The aim here is to find the pressure at which the lattice parameter c of Ga2CdAs2 (Cmmm) comes to 2.69 Å, within 0.01 Å. Each step is an r2SCAN+D3(BJ) calculation run in VASP. Calculations are available only at 0, 2, 4 and 6 GPa, so the answer has to be one of these settings.

At 0 GPa, the starting point, the result is 2.73 Å. At present the result is too high. We know that pressure usually shortens the lattice parameters, and this points towards 4 GPa. That setting gives 2.69 Å. That is close enough to 2.69 Å, and the search stops after two runs.